Calculations with PBEsol in VASP 6.6.1 were used to establish the pressure at which Li2TaNbO6 (R3) attained a lattice parameter a of 5.1079 Å, with a tolerance of 0.0060 Å. The grid of settings comprised 0, 3, 6, 9 and 12 GPa only.

At 0 GPa, the initial calculation yielded 5.2010 Å. The result was too high. It is known that pressure usually shortens the lattice parameters. The search therefore moved to 6 GPa, and this run gave 5.1327 Å. According to a linear estimate based on the last two runs, the target lay at about 8.2 GPa. The next run was therefore made at 9 GPa, giving 5.1044 Å. The value was within the tolerance, and the search was complete after three runs.